I look among 11 crystals of space group I-4 for one with a band gap of 0.645 eV, within 0.100 eV. Each candidate is calculated separately with PBEsol in the unnamed code. From earlier calculations I already know the mean nearest-neighbour distance of every candidate:

```
candidate	mean nearest-neighbour distance (Å)
In2CdTe4	2.81
Sc2TaNbO8	1.93
InAg2BS4	2.15
HfSi4C5	1.91
SrCaTiPbO6	2.08
InPS4	2.13
SiGe2SnN4	1.94
GaCuHg2Te4	2.62
LiIn2AgTe4	2.74
LiGeBO4	1.59
MgAlGaSe4	2.43
```

In earlier results for crystals of space group I-4, the mean nearest-neighbour distance and the band gap mostly move in opposite directions: a larger mean nearest-neighbour distance usually means a smaller band gap. I let this guide the search.

1. For InPS4, the first candidate, I get a band gap of 2.247 eV.
2. The result is above the target. I therefore choose GaCuHg2Te4, with a larger mean nearest-neighbour distance of 2.62 Å, and get 0.000 eV.
3. A straight line through the last two results puts the target at a mean nearest-neighbour distance of about 2.48 Å. Of the candidates left, MgAlGaSe4 comes nearest (2.43 Å), and it gives 2.228 eV.

After three runs, I have not found the crystal I am looking for. The results so far and the rule that guided the search put its mean nearest-neighbour distance between 2.43 Å and 2.62 Å, but none of the candidates I have not yet tried falls in that range. The closest result was for GaCuHg2Te4, at 0.000 eV.